**Setting the volume per atom of TaNbO5 (C2/m) by adjustment of strain along [010] under uniaxial stress**

The task is to determine the strain along [010] under uniaxial stress at which the volume per atom of TaNbO5 (C2/m) reaches 13.7 Å³, within 0.1 Å³. This is addressed by calculations with SevenNet-l3i5+D3(BJ) in SevenNet. Calculations are available only at the following settings: -3.6, -2.4, -1.2 and 0 %.

An initial run is made at -2.4 % and gives 13.9 Å³.

The value so far is too high. Since stretching a crystal usually gives it more volume, the next run uses -3.6 %, which gives 13.7 Å³. The result is close enough to the target, and the search stops after two runs.